### Target band gap among crystals of space group P2/m that contain nitrogen

Candidates are taken from 10 crystals of space group P2/m that contain nitrogen and calculated one by one with VASP 6.6.1 at the SCAN level, until one has a band gap within 0.1 eV of 0.7 eV. The calculations use structures previously relaxed with r2SCAN.

Mean atomic mass of the candidates, known in advance:

```
candidate	mean atomic mass (u)
Nb6CN5	53
Y6ScGaN8	48
YScAl2N4	30
Ta2W2CN	126
HfNb2N3	68
Y6ScBN8	44
HfTa2N3	97
ScAl2GaN4	28
ScAl2InN4	34
Zr6CN5	52
```

Earlier results for crystals of space group P2/m that contain nitrogen show that those with a higher mean atomic mass mostly have a smaller band gap. This guides the choice of candidates.

Zr6CN5 is calculated first. Result: 0.0 eV. The value is too low. YScAl2N4, whose mean atomic mass is lower at 30 u, is calculated next and gives 1.0 eV. A straight line through the last two results puts the target at a mean atomic mass of about 37 u. Of the candidates left, ScAl2InN4 comes nearest, at 34 u, and it gives 2.3 eV. For ScAl2InN4, the deviation from the target increased despite the trend in mean atomic mass. The rule of thumb does not hold in every case. Since the value is above the target, Y6ScGaN8 is chosen for its higher mean atomic mass (48 u). Result: 0.8 eV. The result matches 0.7 eV, so this crystal is the one sought. The search ends after four runs.